**Strain along [100] under uniaxial stress needed for a given uniaxial stress in Sr3TiMoO7 (I4mm)**

Which strain along [100] under uniaxial stress gives Sr3TiMoO7 (I4mm) a uniaxial stress of -1.3 GPa, to within 0.3 GPa? PET-OMat-S runs in UPET 0.3.1 settle this. Runs are possible only at the following settings: -1.6, -0.8, +0.8 and +1.6 %.

Starting at +1.6 %, the result is 2.2 GPa. -0.8 % is chosen next, because the value is too high and more stretching needs more tensile stress. It gives -1.4 GPa. The target -1.3 GPa is met within the tolerance, and the search ends.